Which of 17 crystals that contain magnesium has a maximum zone-centre phonon frequency without LO shift of 300 cm⁻¹, within 20 cm⁻¹? Each candidate is calculated in turn. The calculations use PBE in the unnamed code. For each candidate, the bulk modulus is known from previous calculations. The table collects these values.

```
candidate	bulk modulus (GPa)
MgZnO2 (Pmn2_1)	121
MgZn2Se3 (P3m1)	52
Mg3In (Cu3Au type)	39
MgZr4ZnO10 (Amm2)	144
MgBe3O4 (I-42m)	178
K2MgSnF6 (C2/m)	41
Mg2PbSe2S (P-3m1)	58
MgO (rock salt)	149
MgGeN2 (R3m)	128
MgS2 (R-3m)	58
Mg6TeSe4S (P3m1)	44
MgZn2Cd3O6 (P3m1)	102
Y3Mg4Sc (Im-3m)	43
Mg2HfSiO6 (R3)	152
MgSnN2 (P3m1)	113
Mg2ZnAg (Heusler)	57
Mg4SiSn3As8 (P3m1)	44
```

Among crystals that contain magnesium, a higher bulk modulus mostly goes with a higher maximum zone-centre phonon frequency without LO shift. Earlier results show this. The choice of candidate follows from it.

The search starts with Mg2HfSiO6. The result is 689 cm⁻¹. The result is above the target. So a crystal with a lower bulk modulus comes next: Mg2ZnAg, at 57 GPa. It yields 225 cm⁻¹. The result is below the target. So a crystal with a higher bulk modulus comes next: Mg2PbSe2S, at 58 GPa. It yields 298 cm⁻¹. The match is found. The search ends here, after three runs.